Selecting one of the films that contain nitrogen by its ionisation energy

The ionisation energy of 8 films that contain nitrogen is not yet known. One with 4.862 eV, within 0.100 eV, is wanted. They are calculated one at a time with PBEsol in VASP.

Earlier calculations give the mean nearest-neighbour distance for each candidate. They are listed below.

| candidate | crystal structure | film | mean nearest-neighbour distance (Å) |
|---|---|---|---|
| Hf2N2O(100) | C2/m | 17.7 Å | 2.085 |
| ZrNF(001) | P2_1/c | 5.3 Å | 2.006 |
| BN(110) | zinc blende | 5.1 Å | 1.483 |
| ZnGeN2(11-20) | P3m1 | 9.5 Å | 1.850 |
| Sr2CN2Cl2(010) | C2/m | 4.2 Å | 2.045 |
| AlN(10-10) | P6_3/mmc | 8.6 Å | 1.885 |
| HfMoN2O2(110) | C2/m | 11.2 Å | 1.866 |
| LiMgN(101) | P4_2/mmc | 11.5 Å | 2.088 |

Earlier results for films that contain nitrogen show that a larger mean nearest-neighbour distance mostly goes with a lower ionisation energy. This guides the choice among the candidates.

The search starts with ZnGeN2(11-20), whose ionisation energy is 5.106 eV.

The result is above the target, so a crystal with a larger mean nearest-neighbour distance comes next. This is AlN(10-10), with 1.885 Å. Its result is 4.845 eV.

This is the crystal sought. The search took two runs.